Isotropic strain at which BeS (zinc blende) attains the wanted width of the top valence band

The isotropic strain at which the width of the top valence band of BeS (zinc blende) reaches 2.88 eV within 0.02 eV is sought. It is determined by PBE calculations with the unnamed plane-wave code. Calculations can be carried out only at -1.5, -0.5, 0, +1, +1.5, +2.5 and +3 %.

Starting at 0 %, the result is 3.27 eV.

Since the result is too high and one run does not show the direction, +1 % is tried next. The result is 3.13 eV.

A straight line through the last two runs reaches the target at about +2.79 %. The nearest available setting is +3 %, which gives 2.88 eV.

With this, 2.88 eV is matched within the tolerance after three runs, and the search is closed.